The target for SrYIr4C4 (F222) is a density of 11.469 g/cm³, within 0.030 g/cm³. The setting to find is the pressure, and PET-MAD-S 1.6 calculations in UPET are used for it. Keep in mind that runs are restricted to 0, 2, 4, 6 and 8 GPa.

Run one is at 8 GPa and yields 11.999 g/cm³. So far the result is too high. We know that pressure raises the density. That points to 4 GPa, which gives 11.737 g/cm³. The linear estimate from the last two runs is about −0.1 GPa. The closest available setting is 0 GPa, and it gives 11.479 g/cm³. This meets the target, and we stop.